This section searches for the pressure that brings the density of CeIr5 (P6/mmm) to 17.98 g/cm³, within 0.06 g/cm³. All runs use r2SCAN in VASP. Our runs are limited to the settings 0, 5, 10, 15 and 20 GPa.

At 0 GPa, our first run yields 17.51 g/cm³. So far the result is too low. We know that pressure raises the density. This points to 10 GPa, which yields 18.15 g/cm³. Drawing a straight line through the last two results, we place the target at about 7.3 GPa. At 5 GPa, the nearest setting we can use, the result is 17.84 g/cm³. The search ends here without a setting that works. Between 5 GPa and 10 GPa the result crosses 17.98 g/cm³, but both values fall outside the tolerance. Of the two, 5 GPa comes closest with 17.84 g/cm³. A straight line between them hits the target at roughly 7.3 GPa.